At which share of Ni replaced by Zn does the Poisson's ratio of TiNi4SiO8 (F-43m) reach 0.395, within 0.002? Calculations with CHGNet 0.3.0 in the chgnet package answer this. Calculations can be done at 25, 50, 75 and 100 % and at no other setting.

The first run, at 50 %, gives 0.356.

With the value too low and the direction unknown after one run, the next run is at 25 %. It yields 0.347.

Since the last step moved away from the target, the next run is at 75 %, on the opposite side, and yields 0.364.

Moving in the same direction, since the last step did not go far enough, the next run at 100 % yields 0.395.

This agrees with 0.395 to within the tolerance, and the search is complete.